Selecting among crystals of space group P2/m by maximum zone-centre phonon frequency without LO shift

The search looks among 11 crystals of space group P2/m for one with a maximum zone-centre phonon frequency without LO shift of 338 cm⁻¹, within 10 cm⁻¹. Candidates are calculated one by one with PBE in the unnamed plane-wave code. Below is the volume per atom of each candidate, taken from earlier calculations.

```
candidate,volume per atom (Å³)
NbMo5,16.12
Zr2HfN3,12.01
NbVW2,15.90
TaVW2,15.94
Co2NiRuSi8,13.51
Ge4Te2SeS,24.20
Pb4Te2SeS,31.83
Sn4Te2SeS,29.49
Mg3Zn3N4,12.42
Ti2SiGe,15.42
Ge3Sn,26.91
```

Among crystals of space group P2/m, a larger volume per atom has mostly gone with a lower maximum zone-centre phonon frequency without LO shift in earlier results. The search uses this to pick the next candidate.

The search starts with Ge4Te2SeS, which gives 172 cm⁻¹.

Too low, so the search moves to a smaller volume per atom. NbMo5, with 16.12 Å³, gives 258 cm⁻¹.

With the value too low, the next candidate is Mg3Zn3N4, with a smaller volume per atom (12.42 Å³). It yields 678 cm⁻¹.

By a straight line through the two latest results, the target lies near a volume per atom of 15.42 Å³. The nearest remaining candidate is Ti2SiGe, with 15.42 Å³, which gives 339 cm⁻¹.

This is the crystal that was looked for, and the search ends.